Using PBEsol in VASP, I search for the share of P replaced by N at which the entropy at 298 K of GaP (zinc blende) equals 16.1 J/(K·mol of atoms), within 0.5 J/(K·mol of atoms). I can only run the calculation at the following settings: 0, 25, 50, 75 and 100 %.

At 0 % the calculation gives 26.2 J/(K·mol of atoms). At the extreme setting I started from, the result was too high. With just one direction left open, 25 % is next, and it gives 24.8 J/(K·mol of atoms). The direction was right and the step too small. At 50 %, further on, the value is 22.4 J/(K·mol of atoms). I am moving the right way but have not arrived yet. The next run, at 75 %, gives 19.7 J/(K·mol of atoms). The change was in the right direction, though not large enough. A run further on, at 100 %, yields 16.4 J/(K·mol of atoms). That meets the tolerance, and the search is complete.